**Screening crystals of four elements by minimum direct gap**

We search 16 crystals of four elements for a minimum direct gap of 0.704 eV, with a tolerance of 0.100 eV. Candidates are calculated one by one using PBEsol in Quantum ESPRESSO.

For each candidate the volume per atom is already known from previous calculations, as shown below.

| candidate | volume per atom (Å³) |
|---|---|
| Ba2ScNbO6 (Pmm2) | 13.905 |
| LaMgScO4 (I4mm) | 12.121 |
| HfTiGe2O6 (Amm2) | 12.881 |
| Ga2In4As3P3 (Cm) | 24.846 |
| Li2InRhO4 (P-3m1) | 12.460 |
| Al2CuAsSe2 (I-4m2) | 21.808 |
| Cd2Ge2N3Cl3 (R3) | 16.483 |
| BaCaZr2O6 (P4/mmm) | 14.195 |
| Zn3Be2Se4S (I-4m2) | 19.439 |
| AlGaB2N4 (R3m) | 8.357 |
| ScAl2BiO6 (R3) | 10.343 |
| MgSc4CdSe8 (F-43m) | 24.635 |
| Tl3AsSe2S (Cm) | 27.047 |
| Mg2CdHgTe4 (Cm) | 33.927 |
| In2CuAuO4 (C2/m) | 14.024 |
| RbScTiO4 (I4mm) | 14.819 |

The search is guided by earlier results for crystals of four elements: where the volume per atom is larger, the minimum direct gap is mostly smaller.

For Cd2Ge2N3Cl3, the first candidate, the calculation gives 1.128 eV.

Since the value is above the target, the next choice is Zn3Be2Se4S, whose volume per atom is larger at 19.439 Å³. The result is 1.889 eV.

The rule of thumb fails for Zn3Be2Se4S, whose result moved away from the target. Since the volume per atom is not the only factor, we keep searching. We need a lower value and therefore a larger volume per atom. The next candidate, Ga2In4As3P3 (24.846 Å³), yields 0.167 eV.

Drawing a straight line through the last two results gives a volume per atom of about 23.160 Å³ for the target. Next, then, is Al2CuAsSe2 (21.808 Å³), with 0.655 eV.

This crystal meets the target of 0.704 eV, and the search stops here.